**A crystal with a chosen minimum direct gap from among crystals of four elements**

This search covers 12 crystals of four elements and targets a minimum direct gap of 0.44 eV within 0.05 eV. The minimum direct gap is calculated for each candidate in turn, with optB88-vdW in SIESTA 5.4.2. The geometries used here come from earlier relaxations with rev-vdW-DF2.

Each candidate's mean atomic mass is already available, as shown below.

| candidate | mean atomic mass (u) |
|---|---|
| W2Mo2Te5S3 (Pm) | 108 |
| ZnCdSn2O4 (P4mm) | 60 |
| PtSnSe2S2 (P3m1) | 89 |
| WMo3Te2Se6 (P3m1) | 100 |
| MgCdSn2O4 (P4mm) | 55 |
| W3MoSe3S5 (P3m1) | 87 |
| W2Mo2Te5Se3 (P3m1) | 120 |
| ScGe2SbSe5 (P3m1) | 79 |
| GeBiSbTe4 (R3m) | 131 |
| ScGa2BN4 (P3m1) | 31 |
| WMoTe3Se (P3m1) | 124 |
| YGa2BN4 (P3m1) | 37 |

For crystals of four elements, earlier results suggest that the minimum direct gap is mostly smaller where the mean atomic mass is higher, and the search follows this trend.

Our first calculation, for W2Mo2Te5Se3, yields 0.73 eV.

The result is above the target. Next is GeBiSbTe4, with a higher mean atomic mass of 131 u, giving 0.43 eV.

This crystal is the one we were looking for, and the search ends here after two runs.